Among 12 crystals of two elements, we look for one with a density of 4.6 g/cm³, within 0.2 g/cm³. The density is calculated with BLYP+D3(BJ) in VASP for one candidate after another. The table below lists the mean atomic mass of each candidate, which is already known.

```
candidate	structure	mean atomic mass (u)
CaO	rock salt	28.04
Rb3Tl	Fm-3m	115.20
HgTe	rock salt	164.09
AuW	zinc blende	190.41
BN	Fmm2	12.41
TiSi2	Fddd	34.68
CuI	Cmcm	95.22
BiS	CsCl type	120.52
LiIn	Fd-3m	60.88
MnS	rock salt	43.50
TiC	WC type	29.94
PbF2	fluorite	81.73
```

Earlier results for crystals of two elements show that those with a higher mean atomic mass mostly have a higher density. We use this to guide the choice.

1. The first candidate is CaO, and its density comes out as 3.4 g/cm³.
2. The value lies below the target. Moving to a higher mean atomic mass, we calculate MnS, whose mean atomic mass is 43.50 u, and get 4.6 g/cm³.

This crystal meets the requirement, which completes the search.